The aim was to find which of 14 crystals that contain nitrogen has an effective hole mass of 0.20 mₑ, within 0.05 mₑ. Candidates were calculated one after another using PW91 in GPAW 26.7.0. The geometries come from an earlier relaxation with PBEsol.

For each candidate, the band gap has been calculated previously. The values are collected below.

\begin{tabular}{lr}
\hline
candidate & band gap (eV) \\
\hline
YGa2InN4 (P3m1) & 0.82 \\
AlGa2N3 (P3m1) & 2.51 \\
Y5GaN6 (P-6m2) & 1.01 \\
Sc2AlN3 (Imm2) & 2.39 \\
GaAl3N4 (Cm) & 3.58 \\
AlGa2N3 (P6\_3mc) & 2.64 \\
Mg2SiGeN4 (P2\_1) & 3.52 \\
AlIn2N3 (Imm2) & 0.59 \\
Sc2Al2GaInN6 (P1) & 2.06 \\
ScAl2GaN4 (P3m1) & 3.02 \\
Al5GaN6 (P31m) & 3.84 \\
AlGa2N3 (Imm2) & 2.59 \\
Sc2InN3 (P-3m1) & 1.05 \\
GaAlN2 (Pmn2\_1) & 3.04 \\
\hline
\end{tabular}

Among crystals that contain nitrogen, a larger band gap mostly goes with a larger effective hole mass, according to earlier results. We use this to guide the search.

For the first candidate, Y5GaN6, the effective hole mass came out as 0.32 mₑ. Since the value was above the target, we chose a crystal with a smaller band gap. The choice was YGa2InN4, at 0.82 eV, which gave 0.66 mₑ. With YGa2InN4, the result moved away from the target. This shows that the band gap is not the whole story. To lower the result, the next candidate needed a smaller band gap. AlIn2N3, with 0.59 eV, gave 0.23 mₑ. It is therefore the crystal that was looked for. The search required three runs.